Using optB88-vdW in VASP 6.6.1, we look for the pressure that brings the net spin moment per atom of Fe2Co2N (P4/mmm) to 1.49 μB, allowing a tolerance of 0.01 μB. The crystal structures entering these calculations had been relaxed with PBE in a prior step. No settings other than 0, 2.5, 5, 7.5 and 10 GPa were considered in the runs.

At 0 GPa, the initial run returns 1.52 μB. With the extreme setting already giving too high a value, the search can only proceed in one direction. The next run therefore uses 2.5 GPa, and the value it gives is 1.49 μB. That result is close enough to the target, so no further runs are needed. In total the search took two runs.